**Which pressure gives NaH (rock salt) the wanted mean nearest-neighbour distance**

PBEsol calculations in VASP 6.6.1 are used to find the pressure that gives NaH (rock salt) a mean nearest-neighbour distance of 2.182 Å. A result within 0.010 Å counts as a match. Calculations can be run at 0, 3, 6 and 12 GPa and at no other settings.

At 6 GPa, the first result is 2.258 Å.

A value that is too high calls for a change of setting. It is known that pressure usually brings the atoms closer together. This points to 12 GPa. With 12 GPa, the value is 2.176 Å. The result meets the target within the tolerance. No further runs are needed.